The aim was to find which of 9 crystals of space group I-42d had a band gap of 2.658 eV, within 0.090 eV. The band gap was calculated for one candidate at a time with HLE17 in VASP 6.6.1. These calculations used structures relaxed previously with r2SCAN.

The candidates, with their mean atomic mass as already known:

| candidate | mean atomic mass (u) |
|---|---|
| AgBO2 | 38 |
| InCuSe2 | 84 |
| LiGaSe2 | 59 |
| NaBO2 | 16 |
| GaCuSe2 | 73 |
| GeS2 | 46 |
| AgGaS2 | 60 |
| AlAgS2 | 50 |
| SnS2 | 61 |

The candidates were ordered using earlier results for crystals of space group I-42d: in those, a higher mean atomic mass mostly meant a smaller band gap. The calculation for GeS2, taken first, gave 3.001 eV. The value was above the target. A higher mean atomic mass was needed, and AlAgS2, at 50 u, gave 3.145 eV. Against the rule of thumb, AlAgS2 took the result further from the target. The mean atomic mass was clearly not the only factor, and the search continued. Since the value exceeded the target, LiGaSe2, with its higher mean atomic mass of 59 u, was taken next, giving 2.696 eV. The crystal sought had been found, after three runs.